Which pressure gives Mo2TeSe2S (P3m1) the change in volume per atom I want

The question here is which pressure gives Mo2TeSe2S (P3m1) a change in volume per atom of -8.234 %, within 0.300 %. I calculated it with PET-OMAD-S+D3(BJ) in UPET. Runs are possible at 2, 4, 6 and 8 GPa and at no other settings.

At 2 GPa the result is -2.644 %.

The next run uses 4 GPa and gives -4.868 %. I chose it because the first run, made at the extreme setting, gave a result that was too high, so only settings on one side were left.

I kept going the same way, to 6 GPa, and got -6.655 %.

A straight line through the last two runs reaches the target at about 7.8 GPa. The nearest setting available is 8 GPa, which gives -8.251 %.

The target of -8.234 % is met within the tolerance, and the search stops.

All runs mentioned so far, in the order I made them:

| pressure (GPa) | change in volume (%) |
|---|---|
| 2 | -2.644 |
| 4 | -4.868 |
| 6 | -6.655 |
| 8 | -8.251 |